This section determines, by LDA calculations in GPAW, the share of Cd replaced by Hg for which the density of CdTe (zinc blende) is 7.17 g/cm³, within 0.10 g/cm³. Runs are restricted to the settings 0, 25, 50, 75 and 100 %.

The initial run is made at 75 % and gives 7.69 g/cm³. With the value too high and the trend unknown, the next run is placed at 25 %, giving 6.65 g/cm³. A linear estimate from the last two runs places the target near 50 %. The closest available setting is 50 %, which gives 7.17 g/cm³. This result lies within the tolerance, and the search ended.

All calculations described above are summarized below in chronological order.

```
share replaced (%)  density (g/cm³)
75                             7.69
25                             6.65
50                             7.17
```